Locating a crystal with a set density among crystals of three elements

Which of 11 crystals of three elements has a density of 4.505 g/cm³, within 0.200 g/cm³? The density is calculated with MS2 in VASP 6.6.1, one candidate at a time.

Each candidate is listed with its known mean atomic mass:

```
candidate                  mean atomic mass (u)
SrRuS3 (cubic perovskite)                    57
BaPbO3 (Imma)                                79
Ti3NbH8 (Pm-3m)                              20
Nb4As2O (P-6m2)                              77
NaAlO2 (R-3m)                                20
LaLuO3 (R-3c)                                72
GaAlN2 (R3m)                                 31
ScPt2Sn (Heusler)                           138
LaNbO4 (P-4m2)                               49
HfCo2Si2 (I4/mmm)                            71
HfPbO3 (P4mm)                                87
```

Earlier results for crystals of three elements show that a higher mean atomic mass mostly goes with a higher density. This guides the choice of candidates. Starting with HfCo2Si2 gives a density of 9.074 g/cm³. This is too high, so the next candidate has a lower mean atomic mass: Ti3NbH8, with 20 u. It gives 4.646 g/cm³. This meets the target within the tolerance, so the search ends here with this crystal.